Among 11 crystals of space group Pmm2, one with a Young's modulus of 114.88 GPa within 3.00 GPa is searched for. Each candidate is calculated in turn with LDA using CP2K 2026.2.

From previous calculations, the formation energy is available for each candidate. These values are given below.

| candidate | formation energy (eV/atom) |
|---|---|
| CdHgSeS | -0.411 |
| Si4Ge6SnPb | 0.081 |
| AlGa7Sb8 | -0.153 |
| Zn3HgTe3S | -0.419 |
| SiGe2Sn | 0.082 |
| GaInBiAs | -0.069 |
| Cd4Te3Se | -0.402 |
| Cd4Te2SeS | -0.459 |
| Zn4Te3Se | -0.475 |
| GeSnTeSe | -0.165 |
| Cd4TeSe3 | -0.481 |

In choosing among the candidates, use is made of the observation that, for crystals of space group Pmm2, a higher formation energy mostly goes with a higher Young's modulus.

1. The first candidate is Zn4Te3Se, with a Young's modulus of 71.03 GPa.
2. The result is too low. AlGa7Sb8, whose formation energy is higher at -0.153 eV/atom, follows and gives 85.36 GPa.
3. This is too low, so a crystal with a higher formation energy is taken next: SiGe2Sn, with 0.082 eV/atom. It gives 112.96 GPa.

With three runs made in total, this crystal is identified as the one sought.